Biaxial strain in the (001) plane needed for a target mean nearest-neighbour distance in Al8Cu2PtRu (C222)

The question is which biaxial strain in the (001) plane brings the mean nearest-neighbour distance of Al8Cu2PtRu (C222) to 2.534 Å, within 0.001 Å. It is answered with PET-MAD-S 1.6 in UPET. The data set covers -2.25, -1.5, -0.75 and 0 % and no other settings.

The first run, at 0 %, gives 2.541 Å. So far the result is too high. We know that stretching a crystal usually moves its atoms apart. This points to −1.5 %, which gives 2.526 Å. The last two runs give a linear estimate of about −0.70 %. The next run is at −0.75 %, the nearest available setting. It gives 2.533 Å. The target is met within the tolerance. The search ends after three runs.